Among crystals that contain germanium, a crystal with the wanted band gap

Among 11 crystals that contain germanium, the aim is to find a crystal with a band gap of 1.480 eV, within 0.100 eV. The calculations use PBE+U in Quantum ESPRESSO and treat one candidate at a time.

The table below collects the mean nearest-neighbour distance of the candidates, as found in earlier calculations.

| candidate | structure | mean nearest-neighbour distance (Å) |
|---|---|---|
| HfGeO4 | P2/c | 1.931 |
| Li2TiGeO5 | P4/nmm | 1.828 |
| TiGe2O6 | C222 | 1.762 |
| ZrGeO4 | P-4m2 | 1.960 |
| HfTiGe2O8 | I-4m2 | 1.817 |
| ZrGeO4 | Cmmm | 1.963 |
| Li4Ti2SiGeO10 | P-4m2 | 1.794 |
| Ti2GePbO6 | I4mm | 1.958 |
| HfTiSiGeO8 | I-4m2 | 1.761 |
| HfGeO4 | Cmmm | 1.959 |
| Hf2TiGeO8 | P2 | 1.951 |

Since earlier results for crystals that contain germanium show that those with a larger mean nearest-neighbour distance mostly have a smaller band gap, the mean nearest-neighbour distance of each candidate offered a guide to where its band gap would lie.

1. For the first candidate, Li4Ti2SiGeO10, the calculated band gap is 3.692 eV.
2. With the value too high, a candidate with a larger mean nearest-neighbour distance follows. ZrGeO4 (P-4m2), whose mean nearest-neighbour distance is 1.960 Å, gives 0.989 eV.
3. The last two results, joined by a straight line, point to a mean nearest-neighbour distance of about 1.930 Å. Running HfGeO4 (P2/c) (1.931 Å), the nearest remaining, gives 3.345 eV.
4. A straight line through the last two results puts the target at a mean nearest-neighbour distance of about 1.954 Å. Of the candidates left, Hf2TiGeO8 comes nearest (1.951 Å), and it gives 3.317 eV.
5. This is too high, so a crystal with a larger mean nearest-neighbour distance is next: HfGeO4 (Cmmm), whose mean nearest-neighbour distance is 1.959 Å. It gives 1.537 eV.

With this, the search has found the crystal it was looking for after five runs.